Which of 9 crystals that contain oxygen has a band gap of 0.486 eV, within 0.100 eV? The band gap is calculated with vdW-DF-cx in VASP 6.6.1, one candidate at a time. The crystal structures were relaxed beforehand with HSE06. Already available for each candidate is its mean atomic mass, as follows.

| candidate | mean atomic mass (u) |
|---|---|
| MgGeO3 (R-3) | 29 |
| ScTaO4 (P2/c) | 48 |
| InCuO2 (R-3m) | 53 |
| SnO2 (Pbcn) | 50 |
| BaSrTi2O6 (Pmm2) | 42 |
| BaTi2PbO6 (Pmm2) | 54 |
| SnO2 (rutile) | 50 |
| ScVO4 (I4_1/a) | 27 |
| BaCaTi2O6 (Pmm2) | 37 |

Earlier results for crystals that contain oxygen show that those with a higher mean atomic mass mostly have a smaller band gap, and this guides the choice.

ScVO4 comes first. Its band gap is 2.503 eV. The result is too high. Next is BaSrTi2O6, whose mean atomic mass is higher at 42 u, and it gives 2.170 eV. Too high, so the search moves to a higher mean atomic mass. InCuO2, at 53 u, gives 0.449 eV. It is therefore the crystal that was sought, and no further candidates need checking.